Which of 15 crystals of space group Cmcm has a density of 3.086 g/cm³, within 0.300 g/cm³? The density is calculated with r2SCAN in VASP 6.6.1, one candidate at a time. The mean atomic mass is already known for every candidate, as listed below.

| candidate | mean atomic mass (u) |
|---|---|
| MgTi2O5 | 25.0 |
| ReB | 98.5 |
| CaTi2O5 | 27.0 |
| CaCo2O4 | 31.7 |
| Ti2Pd3 | 83.0 |
| Nb3Ru | 94.9 |
| Si3Ge | 39.2 |
| CrSbO4 | 39.6 |
| La3TaO7 | 64.5 |
| Si3C | 24.1 |
| CsAgCl2 | 77.9 |
| LiAg | 57.4 |
| CsCu2I3 | 106.8 |
| CaSn | 79.4 |
| Na9Pb4 | 79.7 |

We can be guided by a trend seen before in crystals of space group Cmcm: those with a higher mean atomic mass mostly have a higher density. The first candidate is Si3C, and its density comes out as 2.689 g/cm³. We are below the target, so we move to CaTi2O5, with a higher mean atomic mass of 27.0 u. Its result is 3.003 g/cm³. This is the crystal we were looking for, so the search ends after two runs.